## Density as a selection criterion for crystals of space group Fm-3m

Which of 12 crystals of space group Fm-3m has a density of 6.1 g/cm³, within 0.3 g/cm³? The density is calculated for one candidate at a time with PBE in VASP. For all candidates the mean atomic mass is available in advance:

| candidate | mean atomic mass (u) |
|---|---|
| HgSb3 | 141.5 |
| Ge3N | 58.0 |
| Cd3Fe | 98.3 |
| Mn3Si | 48.2 |
| Hf3F | 138.6 |
| Te7Se | 121.5 |
| K3Pb | 81.1 |
| Bi3F | 161.5 |
| PtS3 | 72.8 |
| TiIn2H6 | 31.5 |
| GaIr3 | 161.6 |
| NiGe3 | 69.1 |

In earlier results for crystals of space group Fm-3m, those with a higher mean atomic mass have mostly shown a higher density. The search makes use of this.

Bi3F is taken first. Its density is 10.2 g/cm³.

With the result above the target, Te7Se follows, having a mean atomic mass of 121.5 u, which is lower. Its result is 7.4 g/cm³.

Drawing a straight line through the two latest results gives a mean atomic mass of roughly 102.9 u. Cd3Fe, with 98.3 u, is nearest among those remaining and returns 9.0 g/cm³.

The value for Cd3Fe departs from the target rather than approaching it, so the mean atomic mass is only a partial guide. With the result above the target, Ge3N follows, having a mean atomic mass of 58.0 u, which is lower. Its result is 6.3 g/cm³.

The result falls within the tolerance of the target, so this is the crystal being sought.